This section searches 12 crystals of space group R3 that contain oxygen for one whose shear modulus equals 56 GPa, allowing a deviation of 2 GPa. Each candidate is calculated separately in UPET 0.3.1 with PET-OMat-S. The following table lists the volume per atom of the candidates, taken from earlier calculations.

| candidate | volume per atom (Å³) |
|---|---|
| CdFeCoSb2P6O24 | 13.1 |
| ScCrFeCoO6 | 10.3 |
| Cr2BiAsO6 | 12.6 |
| CrFe3O6 | 10.5 |
| SrMnFeSbO6 | 12.2 |
| Mg2SiGeO6 | 9.6 |
| MnCoRu2O6 | 10.8 |
| CrCuGe2O6 | 10.3 |
| Fe2RuBiO6 | 12.0 |
| Ta3MoO6 | 11.7 |
| SrScMnFeO6 | 11.5 |
| Li2ZrWO6 | 11.1 |

In selecting candidates, use is made of the observation, based on earlier results for crystals of space group R3 that contain oxygen, that a larger volume per atom is mostly associated with a lower shear modulus.

The calculation for Li2ZrWO6, taken first, gives 81 GPa. This value is too high, so a crystal with a larger volume per atom is considered next: Cr2BiAsO6, whose volume per atom is 12.6 Å³. It gives 54 GPa. The deviation from the target lies within the tolerance. This crystal is accordingly the one sought, found after two runs.